Target volume per atom of LaPb3 (Cu3Au type): search over pressure

Calculations with PBEsol in SIESTA 5.4.2 were used to determine the pressure at which the volume per atom of LaPb3 (Cu3Au type) reaches 26.97 Å³, within 0.30 Å³. No settings other than 0, 2, 4 and 8 GPa were considered in the calculations.

First, a run at 2 GPa is performed, giving 28.59 Å³. The next run used 8 GPa, which gave 26.22 Å³. This setting was chosen on the side indicated by physics, since pressure lowers the volume per atom and the preceding value was too high.

Since the target falls between the results at 2 GPa and 8 GPa, the next run is made at 4 GPa, between the two. It yields 27.65 Å³. No setting met the tolerance. The target 26.97 Å³ lies between the results for the neighbouring settings 4 GPa and 8 GPa, but neither result falls within the tolerance. The closest result, 27.65 Å³, was obtained with 4 GPa. A linear interpolation between the two results reaches the target at about 5.9 GPa.

The runs are summarized in the following table in the order in which they were made.

```json
[
  {"pressure (GPa)": 2, "volume per atom (Å³)": 28.59},
  {"pressure (GPa)": 8, "volume per atom (Å³)": 26.22},
  {"pressure (GPa)": 4, "volume per atom (Å³)": 27.65}
]
```